## Screening of crystals that contain carbon for a target effective electron mass

An effective electron mass of 3.9 mₑ, within 0.1 mₑ, is the target for a search among 10 crystals that contain carbon. The calculations use HISS in the unnamed code, one candidate after another. All structures come from an earlier relaxation with HSE06+D3.

The following table lists the band gap for every candidate, taken from earlier calculations.

```
candidate  structure  band gap (eV)
H4SeC7          Pbca            3.6
CO2           rutile            9.3
H4CN2O       P-42_1m            7.5
FeC5O5          C2/c            5.4
CS2           rutile            4.4
SeCO             R3m            5.7
H27C17S          P-1            3.8
H4SeCN2       Pmc2_1            4.5
CO2             Cmce            9.3
TeH27C17         P-1            3.0
```

The search is guided by a trend seen in earlier results for crystals that contain carbon: where the band gap is larger, the effective electron mass is mostly smaller. The search starts with CO2 (rutile), which gives 0.7 mₑ. This is too low, so the next candidate has a smaller band gap: H4SeC7, at 3.6 eV. It gives 2.5 mₑ. The value is too low. With a smaller band gap of 3.0 eV, TeH27C17 is next and gives 3.9 mₑ. This crystal meets the target of 3.9 mₑ within the tolerance and is the one that was looked for.